**Adjusting biaxial strain in the (0001) plane to reach a target strain normal to the plane in ScInO3 (R-3)**

Target for this search: a strain normal to the plane of -0.79 % for ScInO3 (R-3), within 0.08 %, set by choosing the biaxial strain in the (0001) plane. The runs are done with PBEsol in CP2K 2026.2. We can run the calculations at -1, -0.5, +0.5 and +1 %, and at no other settings.

A first run at +0.5 % comes out at -0.40 %. Our value at this stage is too high, and a crystal that is stretched in a plane usually gets thinner across it. The next setting is therefore +1 %, with a result of -0.80 %. With -0.80 % at +1 %, the target of -0.79 % is met after two runs.